Among 11 crystals of space group P3m1, we look for a mean nearest-neighbour distance of 1.902 Å within 0.030 Å, calculating one candidate after another with PBE in VASP 6.6.1. We start from the mean atomic mass of each candidate, already available and shown below.

```
candidate   mean atomic mass (u)
MgCd5Se3S3                    77
Co3Rh2Ru                      81
La2YTiO6                      51
ZnHgAsBr                     105
AlIn5P6                       66
Ti2AlCu                       47
CoNiGe                        63
Pb2SbBr                      154
AuBi                         203
HfTa3C2N2                     97
Si7PbC8                       31
```

Earlier results for crystals of space group P3m1 show that those with a higher mean atomic mass mostly have a larger mean nearest-neighbour distance. This guides the choice of candidates.

We begin with Pb2SbBr, which gives 3.128 Å.

The result exceeds the target. We move to a lower mean atomic mass and take Si7PbC8 (31 u), which yields 1.909 Å.

That meets the target of 1.902 Å within the tolerance. The search ends here, after two runs.